# Tuning the mean nearest-neighbour distance of TiO2 (I4_1/amd) through the strain along [001] under uniaxial stress

The task is to find the strain along [001] under uniaxial stress at which TiO2 (I4_1/amd) has a mean nearest-neighbour distance of 1.9384 Å, within 0.0005 Å. Calculations with rev-vdW-DF2, run in CP2K, provide the answer. The available runs cover -2.4, -1.2, 0, +1.2 and +2.4 % and nothing in between.

At 0 %, the first calculation yields 1.9430 Å. The result lies above the target, and one run cannot tell whether to raise or lower the setting. A second run at +1.2 % probes this and gives 1.9407 Å. A linear estimate from the last two results points to about +2.4 %. We run the nearest available setting, +2.4 %, and get 1.9385 Å. This result falls inside the tolerance, and the search stops here.